The aim was to find the pressure that brings the minimum direct gap of HfPbSO2 (P4/mmm) to 1.42 eV, within a tolerance of 0.01 eV, on the basis of PBE calculations carried out in VASP. Runs can be carried out only at 0, 3, 6, 9 and 12 GPa, with no intermediate settings.

At 0 GPa, the initial run returns 1.56 eV. With the first run placed at one end of the range of settings and its result too high, all remaining candidates lie on a single side. Among them, 3 GPa comes next, and it gives 1.52 eV. This moves toward the target without reaching it, and the next run, further on at 6 GPa, yields 1.47 eV. The linear estimate based on the last two runs is about 9.0 GPa, and the closest setting that can be used, 9 GPa, gives 1.42 eV. Since this is within the tolerance, the search is complete after four runs.